Calculations at the PBE+D3(BJ) level in Quantum ESPRESSO are used here to find, one by one, which of 10 crystals of space group Fm-3m has a band gap of 0.58 eV, within 0.09 eV. Each candidate's volume per atom, taken from earlier calculations, appears in the following table.

| candidate | volume per atom (Å³) |
|---|---|
| Ba3Sb | 39.189 |
| Cs2TeBr6 | 36.609 |
| LuAl2BiO6 | 10.189 |
| Rb3Sb | 41.886 |
| Li3Bi | 17.304 |
| Cs3Bi | 49.708 |
| Cs2TeCl6 | 32.344 |
| KNaZn2F6 | 13.367 |
| K3Bi | 37.866 |
| Na3Sb | 25.008 |

For crystals of space group Fm-3m, earlier results indicate that band gap mostly falls where volume per atom is larger. The search uses this to pick candidates. The first candidate is Cs2TeCl6, with a band gap of 2.61 eV. Too high. Next is Cs3Bi, whose volume per atom of 49.708 Å³ is larger, with a result of 0.41 eV. Too low. Next is Rb3Sb, whose volume per atom of 41.886 Å³ is smaller, with a result of 0.61 eV. With this result the crystal that was looked for has been found.